Tuning the strain normal to the plane of TiSi2O6 (C2) by biaxial strain in the (100) plane

At which biaxial strain in the (100) plane does the strain normal to the plane of TiSi2O6 (C2) come to -0.35 %, within 0.04 %? I used MACE-MPA-0 calculations in MACE to find out. I can only run the calculation at the following settings: -1, -0.5, +0.5 and +1 %.

The first run, at -0.5 %, gives 0.20 %. The current value is too high. From physics, a crystal that is stretched in a plane usually gets thinner across it. The next setting is therefore +0.5 %, and there the value is -0.19 %. The linear estimate from the last two runs is about +0.91 %. I used +1 %, the nearest setting available, and it gives -0.37 %. That result lies close enough to the target of -0.35 %, and the search stops after three runs.